# Screening crystals of space group Amm2 by isotopically pure lattice thermal conductivity at 300 K

This search looks for an isotopically pure lattice thermal conductivity at 300 K of 31.2 W/(m K), within 1.0 W/(m K), among 8 crystals of space group Amm2, calculating one candidate at a time with PET-OMat-S in UPET 0.3.1. The table lists the known mean atomic mass of each candidate.

| candidate | mean atomic mass (u) |
|---|---|
| Al3InAs4 | 61.93 |
| Al3InN4 | 31.47 |
| Al2In2BiP3 | 73.19 |
| Al2In2AsP3 | 56.43 |
| Al3InSb4 | 85.35 |
| MgZnCd2Te4 | 103.11 |
| MgZnCd2Se4 | 78.80 |
| AlGa2InAs4 | 72.62 |

The choice draws on earlier results for crystals of space group Amm2: there, a higher mean atomic mass usually comes with a lower isotopically pure lattice thermal conductivity at 300 K. First calculated is Al3InN4: 70.6 W/(m K). Above the target. Next is AlGa2InAs4, whose mean atomic mass is higher at 72.62 u, giving 16.6 W/(m K). Drawing a straight line through the two latest points gives a mean atomic mass near 61.49 u, so Al3InAs4 (61.93 u) is next. It gives 22.6 W/(m K). Since the result lies below the target, Al2In2AsP3 comes next, with a lower mean atomic mass of 56.43 u. Its value is 23.7 W/(m K). The search ends without a match. The results so far and the rule that guided the search indicate that the wanted crystal should have a mean atomic mass between 31.47 u and 56.43 u, but no untried candidate falls in that range. The closest result was that of Al2In2AsP3, at 23.7 W/(m K).